Our question is at what pressure the elastic constant C44 of ZrCo2Si2 (I4/mmm) reaches 134.18 GPa, allowing a tolerance of 2.00 GPa. To answer it, we run calculations with PBEsol in VASP 6.6.1. Only 0, 5, 10, 15 and 20 GPa are available as settings for the runs, and any answer must be chosen from among them.

To get started, we calculate at 10 GPa and obtain 142.24 GPa. The value is above the target. Since one run does not show the direction, we try 15 GPa next and get 150.97 GPa. A straight line through the last two runs reaches the target at about 5.4 GPa. The nearest setting available is 5 GPa, and it gives 133.20 GPa. The result lies within the tolerance, which means the search is finished. Reaching 134.18 GPa took three runs.